# A target minimum direct gap among crystals of four elements

Among 13 crystals of four elements, which one has a minimum direct gap of 1.0 eV? The tolerance is 0.1 eV. Candidates are calculated one after another with PBE in GPAW. Each candidate's mean atomic mass is already known. The table below shows these values.

| candidate | mean atomic mass (u) |
|---|---|
| Ba3Ti2SnO9 (Cm) | 51 |
| Ba6SiGeI4 (Fdd2) | 119 |
| BaTiSO2 (Pm) | 50 |
| GaCuTeS (I2_12_12_1) | 73 |
| HgPbTeS (P3m1) | 142 |
| SrCaLi2H6 (P4/mmm) | 15 |
| BaSrBi4O12 (P2/m) | 70 |
| Cd2SiGeN4 (Pc) | 48 |
| Ba2ScTaO6 (Pmm2) | 60 |
| CsLaNF (R3m) | 76 |
| AlGaIn2S6 (P-6m2) | 52 |
| Y2ScAlO6 (P4/mmm) | 35 |
| NbPbAsO6 (P312) | 52 |

For crystals of four elements, earlier results link the mean atomic mass and the minimum direct gap. Where the mean atomic mass is higher, the minimum direct gap is mostly smaller. This guides the selection. The first candidate is Ba3Ti2SnO9. Its minimum direct gap comes out as 2.6 eV. The target is lower than this result. A candidate with a higher mean atomic mass is therefore chosen. Ba6SiGeI4, at 119 u, gives 0.2 eV. The target is higher than this result. A candidate with a lower mean atomic mass is therefore chosen. CsLaNF, at 76 u, gives 1.5 eV. The search ends here without a match. The results so far and the search rule place the wanted crystal at a mean atomic mass between 76 u and 119 u. None of the untried candidates has a mean atomic mass in that range. The closest result was that of CsLaNF, at 1.5 eV.